The question is which of these 13 crystals of space group P2 has a band gap of 2.539 eV, within 0.100 eV. The band gap is calculated with LDA in SIESTA 5.4.2, one candidate at a time.

Here is the mean atomic mass for all candidates, which was known beforehand.

```
candidate   mean atomic mass (u)
ZrHfTiSiO8                  39.5
SiSnPbO6                    50.0
TiTaWSi6                    64.6
AuW2SbO8                    67.9
Sc2TaNbO8                   41.0
MgCdWMoO8                   45.4
TeSe                       103.3
ScTa2AlO8                   46.8
NiAuSn6Bi2                 138.6
ZrHfTiNbO8                  44.9
ZrHfWMoO8                   56.5
HfSiSnO6                    46.8
Si10GeSn5                   59.2
```

The choice follows a trend seen in earlier results for crystals of space group P2: those with a higher mean atomic mass mostly have a smaller band gap. I started with Si10GeSn5 and got a band gap of 0.000 eV. Too low. The next candidate is ZrHfTiSiO8, whose mean atomic mass is lower at 39.5 u, and it gives 2.649 eV. From the last two results, the linear estimate is a mean atomic mass of about 40.3 u. Among those left, Sc2TaNbO8 is nearest with 41.0 u. It gives 3.649 eV. Against the rule of thumb, Sc2TaNbO8 took the value further from the target. Clearly the mean atomic mass does not decide everything, and the search continues. To bring the value down, the next candidate has a higher mean atomic mass: ZrHfWMoO8 (56.5 u). The result is 0.000 eV. The straight line through the two most recent results crosses the target at a mean atomic mass of about 45.7 u. MgCdWMoO8, at 45.4 u, is the closest candidate left and gives 2.507 eV. The value is acceptably close to 2.539 eV, which makes this crystal the answer.